Choosing the share of Ni replaced by Co for a target volume per atom in Ni3RuSi8 (Pm-3m)

Our goal here: a volume per atom of 13.65 Å³ for Ni3RuSi8 (Pm-3m), within 0.01 Å³, by choosing the right share of Ni replaced by Co. All runs are done with PET-OMat-S in UPET. Calculations are limited to this set: 0, 33.3, 66.7 and 100 %.

We start at 66.7 % and get 13.62 Å³. Too low so far. To see which way the value moves, we try 0 % and get 13.76 Å³. The target lies between the results at 0 % and 66.7 %, so we try 33.3 %, which lies in between. It gives 13.65 Å³. This value is close enough to the target, and we stop after three runs.